**ZnSe (P6_3mc): the biaxial strain in the (0001) plane that gives the wanted density**

The biaxial strain in the (0001) plane at which the density of ZnSe (P6_3mc) reaches 5.15 g/cm³, within 0.02 g/cm³, is sought by calculations with PBEsol in GPAW. Calculations are available for 0, +1.2, +2.4 and +3.6 % only.

A first run at +1.2 % gives 5.28 g/cm³. The result is too high, and stretching a crystal usually lowers its density. The next setting is therefore +2.4 %, for which 5.20 g/cm³ is obtained.

From the last two runs, a straight line suggests about +3.1 %. The closest setting available is +3.6 %, which yields 5.12 g/cm³. The target of 5.15 g/cm³ falls between the results for +2.4 % and +3.6 %, which are adjacent settings, yet neither result is within the tolerance. +3.6 % comes closest, at 5.12 g/cm³. A straight line between the two results gives about +3.1 %.